At which share of Lu replaced by In does the density of LuAlO3 (R3c) reach 7.7 g/cm³, within 0.1 g/cm³? Calculations with PBEsol in VASP answer this. Runs can be performed at 25, 50, 75 and 100 % and at no other setting.

The search begins at 100 %, giving 6.2 g/cm³. With the first run at an extreme setting giving too low a value, the search can continue on one side only. It continues with 75 %, which gives 6.7 g/cm³.

A linear estimate from the last two runs puts the target near 25 %. The closest setting available is 25 %, which gives 7.7 g/cm³. The target 7.7 g/cm³ is met within the tolerance, which ends the search after three runs.